**Search over pressure for a target change in volume per atom of PbTiO3 (cubic perovskite)**

Target: a change in volume per atom of −3.5 % (tolerance 0.2 %) for PbTiO3 (cubic perovskite), to be reached by adjusting the pressure. Method PBEsol, code ABINIT. Calculations are limited to 2.5, 5, 7.5 and 10 GPa.

Run 1, at 10 GPa: −4.6 %. Too low at the extreme setting, so the next run moves inward. At 5 GPa the result is −2.4 %. A straight line through the last two runs reaches the target at about 7.5 GPa. The nearest available setting is 7.5 GPa, which gives −3.5 %. That meets the target of −3.5 %. Search complete.